We looked for the biaxial strain in the (010) plane that brings the density of Zn2SiGeP4 (Pc) to 3.839 g/cm³, with a tolerance of 0.010 g/cm³, using PBEsol in VASP. The runs were limited to 0, +1.2, +2.4 and +3.6 %, so no other settings were available to us.

We started at +3.6 % and got 3.644 g/cm³.
Our current value is too low. From physics we expect that stretching a crystal usually lowers its density. Following that, we chose +1.2 %, and it gave 3.772 g/cm³.
From a straight line through the last two runs we expect the target at about -0.1 %. The nearest setting is 0 %, giving 3.838 g/cm³.
That lies within the tolerance of the target, so no more runs are needed.

All of the runs described so far are summarised in the table below, in the order in which they were made.

| strain (%) | density (g/cm³) |
|---|---|
| 3.6 | 3.644 |
| 1.2 | 3.772 |
| 0 | 3.838 |